Which biaxial strain in the (0001) plane gives the wanted density for NbAu2 (P6/mmm)

I look for the biaxial strain in the (0001) plane that gives NbAu2 (P6/mmm) a density of 15.76 g/cm³, within 0.04 g/cm³. Method: PBEsol, run in Quantum ESPRESSO. I have no settings other than 0, +1, +2 and +3 % to work with.

The first run, at 0 %, gives 16.03 g/cm³.

I need to correct a value that is too high. Given that stretching a crystal usually lowers its density, the setting to try is +2 %. It yields 15.54 g/cm³.

A straight line through the last two runs reaches the target at about +1.1 %. The nearest setting available is +1 %, which gives 15.79 g/cm³.

That is within the tolerance, so I stop here.

The runs described above, in the order they were made:

| strain (%) | density (g/cm³) |
|---|---|
| 0 | 16.03 |
| 2 | 15.54 |
| 1 | 15.79 |